# Crystals of space group P4/mmm that contain bismuth: identification of a crystal with a specified Fermi velocity

One candidate at a time, PBE calculations in Quantum ESPRESSO are used to find which of 8 crystals of space group P4/mmm that contain bismuth reaches a Fermi velocity of 10.6 ×10⁵ m/s, to within 0.2 ×10⁵ m/s.

For reference, the volume per atom of each candidate, known from previous calculations, is tabulated here.

| candidate | volume per atom (Å³) |
|---|---|
| CuBiS2 | 21.08 |
| PbBi | 32.23 |
| LiBi | 24.04 |
| GaBi | 26.65 |
| InBiN2 | 15.27 |
| NaBi | 29.01 |
| BiSb | 32.81 |
| GaInBi2 | 28.10 |

For crystals of space group P4/mmm that contain bismuth, a larger volume per atom has mostly been found together with a higher Fermi velocity in earlier results. The next candidate was selected on this basis.

GaBi is calculated first: 10.0 ×10⁵ m/s. Since the result is too low, GaInBi2 follows, its volume per atom being larger at 28.10 Å³. It gives 9.6 ×10⁵ m/s. GaInBi2 does not follow the rule of thumb: its result moved away from the target. Factors besides the volume per atom matter. Search continued. To raise the value, PbBi is calculated (volume per atom 32.23 Å³, larger): 11.0 ×10⁵ m/s. Above target, hence a candidate with a smaller volume per atom: NaBi (volume per atom 29.01 Å³) gives 10.5 ×10⁵ m/s. This crystal is the one sought, and the search ends here.